Search over biaxial strain in the (001) plane for a target mean nearest-neighbour distance in Ba4Zn2Bi2AsP (Cm)

Which biaxial strain in the (001) plane gives Ba4Zn2Bi2AsP (Cm) a mean nearest-neighbour distance of 2.9473 Å, within 0.0010 Å? Runs with PBE in Quantum ESPRESSO are used to find it. Runs are available only at -1.5, 0, +1.5 and +3 %.

Run one is at 0 % and gives 2.9373 Å.

The last result was too low. The next setting was chosen on the side indicated by a known effect. That effect is that stretching a crystal usually moves its atoms apart. With +3 %, the value is 2.9514 Å.

A straight line through the last two runs reaches the target at about +2.1 %. The nearest available setting is +1.5 %. It gives 2.9442 Å.

No available setting reaches 2.9473 Å within the tolerance. The bracketing neighbours are +1.5 % and +3 %. The closest result is 2.9442 Å, from +1.5 %. A straight line through both results crosses the target at roughly +2.1 %.

Below is a table of all runs from this description, listed in order of execution.

```
strain (%)  mean nearest-neighbour distance (Å)
0                                        2.9373
3                                        2.9514
1.5                                      2.9442
```